# Finding the pressure at which MgH2 (rutile) reaches a target mean nearest-neighbour distance

This section seeks the pressure that brings the mean nearest-neighbour distance of MgH2 (rutile) to 1.836 Å, within 0.004 Å. The calculations are done with PBEsol in VASP. Within this work, runs are possible at 0, 2.5, 5 and 7.5 GPa and at no other settings.

First, 0 GPa is tried, giving 1.925 Å. It is known that pressure usually brings the atoms closer together. With the present value too high, the next run therefore uses 5 GPa, which yields 1.861 Å. A straight line through the last two runs reaches the target at about 7.0 GPa. The nearest available setting is 7.5 GPa, and it gives 1.837 Å. Here the tolerance is met, and the search stops after three runs in total.